Here the task is to find which number of layers gives PtS2 (CdI2 type) an ionisation energy of 5.37 eV, within 0.04 eV, and PBEsol calculations in SIESTA do the work. Before any of this, the structures had been relaxed with a different method, PBE+D3(BJ). Now, runs can be done at 1, 2, 3 and 4 layers, but not at any other setting.

Beginning at 1 layer, the result is 6.49 eV. The first run lay at the limit of the available settings, and its value is too high. Of the settings left, 3 layers is taken next. The result is 5.50 eV.

We're heading in the right direction, just not far enough yet. Going on to 4 layers gives 5.39 eV. This lands close enough to 5.37 eV, so we are done after three runs.